# AlIn (R-3m): adjusting pressure to reach a set mean nearest-neighbour distance

Goal: a mean nearest-neighbour distance of 2.9585 Å (within 0.0100 Å) for AlIn (R-3m), reached by changing the pressure. Calculations were done with PBEsol in VASP. Calculations could be set up at 0, 2, 4 and 8 GPa and at no other settings.

Starting at 0 GPa, we obtained 3.0543 Å. Because pressure usually brings the atoms closer together and the last result was too high, the next setting followed directly: 4 GPa. Its run gave 2.9875 Å.

This moved toward the target without reaching it, so we continued to 8 GPa. The result was 2.9365 Å. Results for 4 GPa and 8 GPa, two neighbouring settings, enclosed the target of 2.9585 Å. Both lay outside the tolerance, so the search stopped without a match. Of the two, 8 GPa was closer with 2.9365 Å, and a linear estimate put the target at about 6.3 GPa.